Exercise: at which pressure does the volume per atom of CoSi2 (fluorite) reach 11.664 Å³, within 0.040 Å³? We answer this with calculations using LDA in CP2K 2026.2. A calculation is possible at 0, 5, 10 and 15 GPa, but at no other setting.

The first setting is 15 GPa. The value there is 11.450 Å³. We have a value that is too low. It is known that pressure lowers the volume per atom. This points to 10 GPa as the next setting. That run gives 11.680 Å³. This meets the target of 11.664 Å³ within the tolerance. The search took two runs.